We search 11 crystals of four elements for a crystal with a mean nearest-neighbour distance of 2.1441 Å, accepting deviations up to 0.0300 Å. Each candidate is calculated separately with MACE-MPA-0+D3(BJ) in MACE. The candidates are listed below together with their mean atomic mass, which is known beforehand.

\begin{tabular}{lr}
\hline
candidate & mean atomic mass (u) \\
\hline
BaTi2PbO6 (P4/mmm) & 53.63 \\
W2Mo2Se5S3 (P3m1) & 87.55 \\
Zr2HfTiS8 (C222) & 55.44 \\
Sr2SnPbO6 (Fm-3m) & 59.71 \\
HfSnPb2O6 (P4mm) & 80.76 \\
CaCdGeP2 (P6\_3mc) & 57.41 \\
GaInTeSe (P-6m2) & 97.78 \\
HfSi2SnO8 (Imm2) & 40.11 \\
Ba6SiSnO10 (I-42m) & 62.82 \\
In3Sb3Te8Se (Cm) & 120.63 \\
SrSc2TiO6 (Imm2) & 32.14 \\
\hline
\end{tabular}

Among crystals of four elements, a higher mean atomic mass has in earlier results mostly gone together with a larger mean nearest-neighbour distance. The search uses this to decide which candidate to try.

The calculation for Zr2HfTiS8, the first candidate, yields 2.4539 Å.

To bring the value down toward the target, a crystal with a lower mean atomic mass is chosen next: HfSi2SnO8, at 40.11 u, which gives 1.8140 Å.

From the last two results on a straight line, the target lies at about 48.02 u in mean atomic mass. The run on BaTi2PbO6 (53.63 u) gives 2.1450 Å.

This crystal thus meets the target within the tolerance, which concludes the search after three runs.